## Pressure at which Sn2Bi2O7 (Fd-3m) attains the wanted volume per atom

Sought is the pressure at which Sn2Bi2O7 (Fd-3m) has a volume per atom of 13.93 Å³, within 0.02 Å³. Calculations with SevenNet-0 in SevenNet 0.13.0 are used. Runs are restricted to 0, 1.5, 3 and 4.5 GPa, and no other settings can be used.

The calculation at 0 GPa yields 14.07 Å³. It is known that pressure lowers the volume per atom. With the current value too high, 3 GPa was therefore chosen next, and 13.81 Å³ was obtained.

From a straight line through the last two results, the target is expected at about 1.6 GPa. The run at 1.5 GPa, the nearest possible, gives 13.94 Å³. The target of 13.93 Å³ is thus met within the tolerance, and the search is concluded after three runs.